**Finding a crystal with a target formation energy among crystals that contain aluminium**

Which of 10 crystals that contain aluminium has a formation energy of -0.28 eV/atom, within 0.01 eV/atom? To answer this, we run MACE-MPA-0 calculations in MACE 0.3.16, one candidate at a time. The following table shows the volume per atom of the candidates, which earlier calculations provide.

```
candidate           volume per atom (Å³)
AlAg6Bi (Pmm2)                     19.40
TaAlCo4 (F-43m)                    12.14
Sc3Al2GaN6 (Pmm2)                  10.26
Al3In3As2N4 (P3m1)                 17.20
AlGaInP3 (Imm2)                    22.65
Al2Ga3Sb3As2 (Cm)                  27.09
Al2Cu3Rh3 (R-3m)                   13.61
Al5BP6 (P3m1)                      19.37
Al2NiCuRu2 (P4mm)                  12.91
AlGaInSb2As (C2)                   29.62
```

Earlier results show a trend for crystals that contain aluminium. When their volume per atom is larger, their formation energy is mostly higher as well, so I let this guide the choice.

We start with Al2NiCuRu2, whose formation energy comes out at -0.34 eV/atom. The value falls short of the target. We therefore try Al2Cu3Rh3, which has a larger volume per atom of 13.61 Å³, and obtain -0.30 eV/atom. This is below the target, so we pick a crystal with a larger volume per atom next: Al3In3As2N4, with a volume per atom of 17.20 Å³. It gives -0.28 eV/atom. This matches -0.28 eV/atom within the tolerance, so the search ends here after three runs.